## Screening of crystals that contain magnesium for Young's modulus

This memo describes a search among 8 crystals that contain magnesium for one with a Young's modulus of 92.9 GPa, within 2.0 GPa. Candidates are calculated one by one with PET-OMat-S in UPET 0.3.1. The table below lists the volume per atom of each candidate, as known from earlier calculations.

```
candidate,volume per atom (Å³)
Mg3ZnCd2Te6 (Cm),34.23
Mg5Cd2Se7 (Immm),21.78
Mg3BN3 (P4/mmm),10.91
MgCdSi2P4 (I-4),21.42
Cs2MgPbBr6 (P4/mmm),38.28
MgZn2CdS4 (P3m1),22.37
Mg2HgAs2 (P3m1),22.36
Mg3As2 (P-3m1),21.56
```

Previous results for crystals that contain magnesium suggest that a larger volume per atom is mostly accompanied by a lower Young's modulus. The next candidate is chosen on this basis. The search begins with Mg3BN3. Its Young's modulus is calculated as 141.1 GPa. The result lies above the target, so MgCdSi2P4 is taken next because of its larger volume per atom of 21.42 Å³. It gives 92.4 GPa. The search is therefore complete, with this crystal as the result after two runs.